The goal is a volume per atom of 11.17 Å³, within 0.03 Å³, for TiTa5C6 (C2/m), and the setting we vary is the biaxial strain in the (001) plane. All runs use PBEsol in VASP. Runs are only possible at the following settings: -2.4, -1.2, 0, +1.2 and +2.4 %.

Starting from 0 %, the result is 10.81 Å³. Our current value is too low. Physics points the way here: stretching a crystal usually gives it more volume. Following that, we moved to +1.2 % and obtained 10.99 Å³.

Fitting a straight line through the two most recent results gives about +2.4 %, and the nearest setting, +2.4 %, yields 11.17 Å³. This meets the tolerance, and the search is finished.